The target is an effective electron mass of 0.39 mₑ, within 0.02 mₑ, among 10 crystals of space group P4/mmm that contain chlorine. We evaluate the candidates singly with PBEsol in VASP 6.6.1.

The table below lists the band gap of every candidate from earlier calculations.

| candidate | band gap (eV) |
|---|---|
| CsPbBrCl2 | 1.517 |
| K2CdPbCl6 | 0.848 |
| CsGeBrCl2 | 0.311 |
| CsTlSn2Cl6 | 0.548 |
| Cs4SnPbCl12 | 1.598 |
| K2PdCl4 | 1.500 |
| CsNaSn2Cl6 | 0.546 |
| NaLiCl2 | 5.452 |
| CsKICl | 3.930 |
| CsNaPb2Cl6 | 1.868 |

The search draws on earlier results for crystals of space group P4/mmm that contain chlorine, in which the effective electron mass is mostly larger where the band gap is larger.

The search starts with Cs4SnPbCl12 and yields 0.67 mₑ.

Since the value lies above the target, we choose a smaller band gap and calculate CsNaSn2Cl6 (0.546 eV), which gives 0.13 mₑ.

A linear estimate from the last two results suggests a band gap of about 1.053 eV. Among those left, K2CdPbCl6 is closest with 0.848 eV. Its result is 0.39 mₑ.

The search therefore ends with this crystal after three runs.